This search covers 13 crystals that contain boron. The target is an elastic constant C12 of 69 GPa, within 5 GPa, and each candidate gets its own PET-OMat-S run in UPET 0.3.1.

We already have the formation energy of every candidate from earlier calculations. The table shows them.

```
candidate   structure  formation energy (eV/atom)
VGe2B             R3m                      0.2425
B3AsPN           P3m1                     -0.0325
La3InB          Pm-3m                     -0.1760
B6Sb5As          P3m1                      0.3494
BaZn2B2        I4/mmm                      0.4058
GaBP2             R3m                     -0.1544
Li3Nb2Ir3B        R3m                     -0.1747
Al2Ga3BN6        P3m1                     -0.8099
YPt4B          P6/mmm                     -0.7932
GaBN2             R3m                     -0.4759
GaB2Sb2As        P3m1                      0.3350
In4BAs2P3         R3m                      0.0528
AgPt3B         P6/mmm                     -0.2232
```

We use a trend from earlier results for crystals that contain boron: where the formation energy is higher, the elastic constant C12 is mostly lower.

The search begins with B6Sb5As. The result is 47 GPa. The value is below the target. We move to a lower formation energy and try In4BAs2P3 (0.0528 eV/atom), which gives 66 GPa. This is the crystal we wanted. We stop here.